The task is to pick from 13 mercury-doped crystals one whose substitution energy is 1.634 eV, to within 0.200 eV. I run PBEsol calculations in VASP 6.6.1 for one candidate after another. The table below shows the distance to the site's neighbours for every candidate, taken from earlier calculations.

```
candidate  crystal structure                             defect  mean distance to neighbours (Å)
Al5Rh4Ir                P4/m         Hg-doped, cell of 30 atoms                            2.682
ZnIn2Se4                 I-4         Hg-doped, cell of 35 atoms                            2.648
Cu2ZnSnS4                I-4         Hg-doped, cell of 32 atoms                            2.523
Ti4C3                   R-3m         Hg-doped, cell of 28 atoms                            2.384
ScIn3N4                Pm-3m         Hg-doped, cell of 32 atoms                            2.427
NbAl10W                 P312         Hg-doped, cell of 48 atoms                            2.874
InGaZnO4                 R3m         Hg-doped, cell of 28 atoms                            2.152
Na3AgO                 Pm-3m         Hg-doped, cell of 35 atoms                            3.334
Sc2GeTe4                   –  Hg-doped, sheet, cell of 28 atoms                            3.335
Al4NiCu                 P3m1         Hg-doped, cell of 24 atoms                            2.695
GaAgSeS                  P-4         Hg-doped, cell of 32 atoms                            2.519
Zn2Al3                  Immm         Hg-doped, cell of 35 atoms                            2.881
Cu3PTe4                I-42m         Hg-doped, cell of 32 atoms                            2.811
```

In earlier results for mercury-doped crystals, the substitution energy is mostly lower when the distance to the site's neighbours is larger. This tells me which candidate to try.

1. My first choice is Hg-doped GaAgSeS, which gives 2.119 eV.
2. Too high. I move to a larger distance to the site's neighbours and choose Hg-doped ZnIn2Se4 (2.648 Å), which gives 1.670 eV.

That matches the target of 1.634 eV within the tolerance, so I stop here.